Picking one of the films that contain selenium by its ionisation energy

Among 11 films that contain selenium, find one with an ionisation energy of 4.416 eV (tolerance 0.060 eV). Calculations: PBE in GPAW, one candidate per run. Previous calculations provide the mean nearest-neighbour distance for each candidate, listed below.

| candidate | crystal structure | film | mean nearest-neighbour distance (Å) |
|---|---|---|---|
| GaCuTeSe(010) | Cc | 12.5 Å | 2.46 |
| BeSe(110) | zinc blende | 20.1 Å | 2.22 |
| Zn2SeS(11-20) | R3m | 5.9 Å | 2.33 |
| GeSnTeSe(11-20) | R3m | 8.5 Å | 2.71 |
| Cs2Se3(100) | Cmc2_1 | 12.2 Å | 2.88 |
| MgSe(110) | rock salt | 3.9 Å | 2.52 |
| NaGaSe2(101) | I4/mcm | 4.9 Å | 2.59 |
| Cd2TeSe(11-20) | P3m1 | 6.8 Å | 2.67 |
| Cd2HgSeS2(11-20) | P3m1 | 4.3 Å | 2.51 |
| GeSe2(110) | I-42d | 12.9 Å | 2.35 |
| Ti3Se2O4(001) | – | 7 Å, Se at the surface | 2.05 |

For films that contain selenium, previous calculations show mean nearest-neighbour distance and ionisation energy mostly moving in opposite directions: a larger mean nearest-neighbour distance, a lower ionisation energy. The choice follows from that. First candidate Cd2TeSe(11-20), result 5.618 eV. Too high. A larger mean nearest-neighbour distance should help, so Cs2Se3(100) (2.88 Å) comes next and yields 4.410 eV. That is the one, so no further candidates need to be checked.